This section determines the biaxial strain in the (0001) plane that gives Pd6SiGe2 (P3) a mean nearest-neighbour distance of 2.5122 Å, within 0.0007 Å, from PBE calculations in Quantum ESPRESSO. The available settings are limited to 0, +0.8, +1.6 and +2.4 %.

The first run, at 0 %, gives 2.5030 Å. So far the result is too low. From physics, stretching a crystal usually moves its atoms apart. This points to +1.6 %, and the run gives 2.5126 Å. This lies within the tolerance of the target, and the search ends here. Interpolating between the runs, we estimate that exactly 2.5122 Å is reached at about +1.533 %.